Finding a crystal with a given formation energy among crystals that contain indium

The question is which of 11 crystals that contain indium has a formation energy of -0.3283 eV/atom within 0.0400 eV/atom. To answer it, we calculate the formation energy with PBE in Quantum ESPRESSO, taking the candidates one by one. Each candidate's volume per atom is already available from earlier calculations, and the table below sets these values out.

```
candidate,volume per atom (Å³)
GaInAsP (Pmm2),24.97
Ga3InAsP3 (Amm2),22.89
ScInN2 (P-4m2),15.32
InAlN2 (Pmc2_1),13.08
AlGaIn2As4 (P3m1),26.57
InBi (P4/nmm),31.04
InCuIr4O8 (F-43m),12.49
InBSbAs (Pmm2),23.55
InSe (NiAs type),26.17
AlInCu2O4 (P-3m1),12.15
YSc2In2N5 (Immm),12.80
```

Within crystals that contain indium, earlier results show that a higher formation energy is mostly found together with a larger volume per atom, and we let this guide the choice. Beginning with InSe, we find a formation energy of -0.4068 eV/atom. As the last result is too low, we pick AlGaIn2As4, whose volume per atom of 26.57 Å³ is larger, and find -0.2918 eV/atom. The result lies close enough to the target of -0.3283 eV/atom, and this crystal is therefore the one sought.